The question here is which strain along [100] under uniaxial stress gives SiGeO4 (I-4) a volume per atom of 15.74 Å³, within 0.02 Å³. We calculate the volume per atom with PBE, using Quantum ESPRESSO 7.5. We can only run the calculations at -3, -2, -1 and 0 %.

At 0 %, our first run yields 15.90 Å³.

So far the result is too high. We know that stretching a crystal usually gives it more volume. This points to -1 %, which yields 15.74 Å³. This lies within the tolerance of the target, so the search ends after two runs.